Calculations with LDA, run in SIESTA, can tell us at which share of Al replaced by Ti the density of AlN (rock salt) comes to 4.2 g/cm³, within a tolerance of 0.1 g/cm³. The calculations can only be carried out at a fixed set of settings, namely 0, 25, 50, 75 and 100 %.

We begin at 50 %, which gives 4.9 g/cm³. Since the result lies above the target and one run says nothing about the trend, a second run follows at 75 %. The result is 5.2 g/cm³.

That step moved the result away from the target. Turning around, we try 25 % and get 4.5 g/cm³. A straight line through the last two runs reaches the target at about 4 %. The nearest available setting is 0 %, which gives 4.2 g/cm³. This is close enough to the target of 4.2 g/cm³, so the search stops after four runs.

For reference, all the runs mentioned so far are collected here in the order they were made.

| share replaced (%) | density (g/cm³) |
|---|---|
| 50 | 4.9 |
| 75 | 5.2 |
| 25 | 4.5 |
| 0 | 4.2 |